Dependence of the in-plane stress of ZnHgS2 (Cm) on biaxial strain in the (010) plane

We sought the biaxial strain in the (010) plane at which the in-plane stress of ZnHgS2 (Cm) reaches 1.3 GPa, within 0.1 GPa, using SevenNet-l3i5 calculations in SevenNet. Calculations are available only at -1.5, -0.75, +0.75 and +1.5 %.

The starting point was −0.75 %, which gave −0.6 GPa. So far the result is too low. It is known that more stretching needs more tensile stress. The search therefore moves to +1.5 %. There the value is 1.3 GPa. This meets the tolerance. In total, the search required two runs.